### ZnCd2Te3 (Imm2): locating the biaxial strain in the (010) plane that yields a chosen density

The aim is to find the biaxial strain in the (010) plane that brings the density of ZnCd2Te3 (Imm2) to 6.022 g/cm³, within a tolerance of 0.010 g/cm³. The calculations are carried out with PBEsol in VASP 6.6.1. No settings other than -3, -2, -1 and 0 % could be computed in this series.

A first calculation was made at 0 %. It gave 5.823 g/cm³.

The present result is too low, and because stretching a crystal usually lowers its density, the appropriate side of the range is clear. The next run, at -1 %, returned 5.889 g/cm³.

According to a linear estimate based on the last two runs, the target lies at about -3.0 %. The nearest possible setting is -3 %, and it gave 6.018 g/cm³.

The result agrees with the target of 6.022 g/cm³ within the tolerance, so no further runs are needed. The search took three runs.